Runs with PBEsol in the unnamed plane-wave code are made on 10 crystals that contain nickel, one candidate at a time, to find one with a maximum zone-centre phonon frequency without LO shift of 413 cm⁻¹ to within 8 cm⁻¹. Values of volume per atom already calculated for the candidates:

| candidate | volume per atom (Å³) |
|---|---|
| NiSi (Pnma) | 11.80 |
| Ni2Pd4Si3 (Amm2) | 12.85 |
| NiAg2Sn (Pm) | 16.32 |
| NiIr3 (P4/mmm) | 13.18 |
| LaNiBi (half-Heusler) | 24.26 |
| NiAuSn (I4/mmm) | 16.96 |
| FeNi3 (Cu3Au type) | 10.61 |
| NiIrSi2 (Pmm2) | 12.41 |
| VNiPt (Pmmm) | 12.67 |
| CrNi3 (P-6m2) | 10.54 |

The choice is steered by earlier results for crystals that contain nickel, in which volume per atom and maximum zone-centre phonon frequency without LO shift mostly move in opposite directions, a larger volume per atom going with a lower maximum zone-centre phonon frequency without LO shift. We begin with LaNiBi. Its maximum zone-centre phonon frequency without LO shift is calculated as 143 cm⁻¹. Since that is too low, NiSi is run next for its smaller volume per atom (11.80 Å³). It gives 410 cm⁻¹. This crystal is the one sought, and the search ends.